Calculations with PET-OMat-S+D3(BJ) in UPET 0.3.1 are used to find the pressure at which Ga2Cu2Se3S (C2) has a lattice parameter c of 5.5117 Å, to within 0.0050 Å. Calculations are available for 0, 1, 2, 3 and 4 GPa only.

Starting at 1 GPa, a value of 5.4856 Å is obtained. It is known that pressure usually shortens the lattice parameters. As the current value is too low, 0 GPa is run next and gives 5.5109 Å. With this, the tolerance is satisfied. In total, two runs were made.